Controlling the longitudinal speed of sound of GaAs (zinc blende) with the share of As replaced by P: a worked exercise

The task is to find the share of As replaced by P that brings the longitudinal speed of sound of GaAs (zinc blende) to 4.83 km/s, within 0.06 km/s. Each run is a calculation with PET-OMAD-S in UPET 0.3.1. The allowed settings are 0, 25, 50, 75 and 100 %, and no others.

The first run is at 0 %. It gives 4.64 km/s. A first result below the target at the outermost setting leaves only one direction open. The search therefore turns to 50 % and finds 5.15 km/s. We draw a straight line through the last two results. It meets the target near 19 %. We run at 25 %, the closest setting, and get 4.85 km/s. The value matches the target within the tolerance. The search is complete after three runs.